At which biaxial strain in the (111) plane does the c-axis product of resistivity and mean free path of Nb (bcc) come to 3.675 ×10⁻¹⁶ Ω m², within 0.005 ×10⁻¹⁶ Ω m²? We run LDA calculations in SIESTA to find out. Before these calculations, PBEsol relaxes all crystal structures. We restrict the search to -2.4, -1.2, +1.2 and +2.4 %, since the setup allows runs at these settings only.

Our first run uses +1.2 % and returns 3.637 ×10⁻¹⁶ Ω m². We are below the target, but one result cannot show the direction. A second run at −1.2 % gives 3.640 ×10⁻¹⁶ Ω m².

Still short of the target, we push further to −2.4 %, which gives 3.673 ×10⁻¹⁶ Ω m². That meets the tolerance, and the search for 3.675 ×10⁻¹⁶ Ω m² ends here.